Target: an ionisation energy of 5.92 eV (tolerance 0.04 eV) among 11 films with (100) faces. I run PBEsol in VASP on one candidate after another.

The band gap of every candidate is known from earlier calculations. I list them here.

| candidate | crystal structure | film | band gap (eV) |
|---|---|---|---|
| Ga2In3P5(100) | I-4m2 | 4.0 Å | 1.34 |
| IrSbTe(100) | Pca2_1 | 12.8 Å | 0.17 |
| Al3SbAs2(100) | Imm2 | 10.3 Å | 0.60 |
| K3Na2Cl5(100) | Immm | 6.2 Å | 4.00 |
| BaSrZr2O6(100) | I-42m | 5.8 Å | 3.73 |
| PbBr2(100) | rutile | 14.1 Å | 2.71 |
| ZrTiO4(100) | C2/m | 5.1 Å | 2.32 |
| ScBSe3(100) | I-4m2 | 3.6 Å | 0.44 |
| In5P3N2(100) | Imm2 | 3.9 Å | 1.54 |
| CuBiSeO(100) | P4/nmm | 3.9 Å | 0.43 |
| Al2Ga3Sb4P(100) | Imm2 | 4.2 Å | 0.53 |

I go by a trend from earlier results for films with (100) faces: the ones with a larger band gap mostly also have a higher ionisation energy. First candidate: Ga2In3P5(100). Its ionisation energy comes out as 5.30 eV. Too low. I switch to a larger band gap, choosing PbBr2(100) at 2.71 eV: 6.55 eV. A straight line through the last two results puts the target at a band gap of about 2.02 eV. Of the candidates left, ZrTiO4(100) is nearest (2.32 eV), and it gives 5.95 eV. This is the crystal sought. Search finished after three runs.